# Matching a set band gap across crystals of space group P3m1 that contain sulfur

The question is which of 10 crystals of space group P3m1 that contain sulfur has a band gap of 0.623 eV, within 0.060 eV. The band gap is calculated for one candidate at a time with PBE in the unnamed code.

For each candidate, the mean atomic mass is known in advance:

```
candidate      mean atomic mass (u)
Cd3Sn3Se5S                    93.36
Zn6TeSe4S                     72.32
Mg3SeS2                       36.00
Mg2ZnCd3Se2S4                 61.45
Zn2Hg2SeS3                    88.39
ZnSnSeS                       73.78
CdHgTeS                      118.16
Mg3ZnHg2S6                    60.99
Zn4Hg4SeS7                    85.45
ZnCdSeS                       72.21
```

Earlier results for crystals of space group P3m1 that contain sulfur show a trend. Those with a higher mean atomic mass mostly have a smaller band gap. This guides the choice of candidate.

The first candidate is Zn2Hg2SeS3. Its band gap comes out as 0.000 eV. A result that is too low calls for a lower mean atomic mass. The candidate ZnCdSeS has 72.21 u. It yields 0.596 eV. This result meets the target of 0.623 eV. The search ends with this crystal.